### Pressure as a means of setting the maximum zone-centre phonon frequency without LO shift of HfN (rock salt)

The aim is to find the pressure that brings the maximum zone-centre phonon frequency without LO shift of HfN (rock salt) to 490.8 cm⁻¹ with a tolerance of 3.0 cm⁻¹. Calculations are carried out at the PBE level in Quantum ESPRESSO. No settings other than 0, 5, 10 and 20 GPa were included in the calculations.

A first run is performed at 0 GPa and gives 479.5 cm⁻¹. With the extreme setting yielding an insufficient value in the first run, the remaining candidates all lie on a single side. The subsequent calculation at 5 GPa returns 496.9 cm⁻¹. The target of 490.8 cm⁻¹ is bracketed by the neighbouring settings 0 GPa and 5 GPa, but both results lie outside the tolerance. The best available setting is 5 GPa, which gives 496.9 cm⁻¹, and a straight-line interpolation puts the target at approximately 3.2 GPa.